This search finds the biaxial strain in the (001) plane that gives Fe3CoNi5Pt3 (Pmm2) a mean nearest-neighbour distance of 2.5044 Å, within 0.0007 Å. Each run is a SevenNet-l3i5 calculation in SevenNet 0.13.0. Only the settings -2.25, -1.5, -0.75 and 0 % can be computed.

Run one, at 0 %: 2.5098 Å.

It is known that stretching a crystal usually moves its atoms apart. The value so far is too high, so the search continues with -1.5 %, which yields 2.5042 Å. The result lies close enough to 2.5044 Å, within the tolerance, and the search is complete.